**Finding a crystal with a wanted density of states near the Fermi level among crystals of space group P3m1 that contain sulfur**

This search goes through 8 crystals of space group P3m1 that contain sulfur to find one with a density of states near the Fermi level of 0.266 states/eV per atom, within 0.020 states/eV per atom. The density of states near the Fermi level is calculated with LAK in VASP 6.6.1, one candidate at a time. For the geometry, the structures were taken as relaxed earlier with rev-vdW-DF2. We already know the mean atomic mass of all candidates. It is listed below.

| candidate | mean atomic mass (u) |
|---|---|
| NbReSe3S | 91.3 |
| Al2CuGeS5 | 38.9 |
| Sn2Te2SeS | 100.6 |
| Nb2Te2SeS | 92.0 |
| Ti2VSe4S2 | 58.5 |
| Al2CuPbS5 | 53.9 |
| NbWSe3S | 91.0 |
| Ti2MoSe4S2 | 63.5 |

For crystals of space group P3m1 that contain sulfur, earlier results show a common pattern: when the mean atomic mass is higher, the density of states near the Fermi level is mostly higher as well. Let's use that to pick candidates.

The first candidate is Sn2Te2SeS, and its density of states near the Fermi level comes out as 0.489 states/eV per atom. Because the result is too high, we choose NbWSe3S, whose mean atomic mass of 91.0 u is lower. Its result is 0.432 states/eV per atom. Next, we draw a straight line through the last two results. It meets the target near a mean atomic mass of 63.0 u, so we take Ti2MoSe4S2, the closest remaining candidate at 63.5 u, and get 0.260 states/eV per atom. That value is close enough to the target of 0.266 states/eV per atom, and this crystal is the one the search was after. It took three runs.